Among 12 point defects in crystals that contain chlorine, the aim is to find one whose change in volume per atom equals -0.70 % to within 0.09 %. Candidates are calculated one after another with PBE+D3(BJ) in the unnamed plane-wave code. The table below lists the distance to the site's neighbours of every candidate, taken from earlier calculations.

```
candidate     crystal structure                                                               defect  mean distance to neighbours (Å)
CaMgCl4                    C2/m                                            O-doped, cell of 36 atoms                             2.17
TiCl3                       R-3                                                             12.5% Cd                             2.61
VBrCl                        Cm                                           Se-doped, cell of 36 atoms                             2.47
MgZnCl4                    C2/m  In-doped, +1.6% biaxial strain in the (100) plane, cell of 36 atoms                             2.73
SbI3Cl8                     P-1                                           Se-doped, cell of 36 atoms                             2.48
HfNCl                      R-3m                    12.5% O, +1.6% biaxial strain in the (0001) plane                             2.39
Ti2BrN2Cl                  Pmm2                                           Te-doped, cell of 24 atoms                             2.78
CdCl2                     P-4m2                                           In-doped, cell of 24 atoms                             2.62
Ir2Br3Cl3                    Pm                                            S-doped, cell of 32 atoms                             2.25
CaCl2                      R-3m                                           Br-doped, cell of 48 atoms                             2.89
Zr2TiSnN4Cl4               Fmm2                                           Hf-doped, cell of 36 atoms                             2.13
HfTiCl8                      P2                                           Se-doped, cell of 30 atoms                             2.66
```

For point defects in crystals that contain chlorine, earlier results indicate that the distance to the site's neighbours and the change in volume per atom mostly rise together: a larger distance to the site's neighbours tends to accompany a larger change in volume per atom. The choice of candidates follows this.

The first candidate is S-doped Ir2Br3Cl3, with a change in volume per atom of -0.37 %. Because the result is too high, O-doped CaMgCl4 is calculated next. Its distance to the site's neighbours of 2.17 Å is smaller, and it yields -0.66 %. This crystal fulfils the condition, which concludes the search.